For AlCu2Ag (F-43m), the pressure is sought that brings the mean nearest-neighbour distance to 2.651 Å, within 0.002 Å, using EAM calculations in LAMMPS. The accessible settings are limited to 0, 1.5, 3 and 6 GPa.

The first run, at 0 GPa, gives 2.664 Å. The current value is too high, and pressure usually brings the atoms closer together. This points to 3 GPa as the next setting. It gives 2.639 Å. The linear estimate from the last two runs is about 1.6 GPa. The closest setting available is 1.5 GPa, which gives 2.651 Å. This is within the tolerance, so the search ends.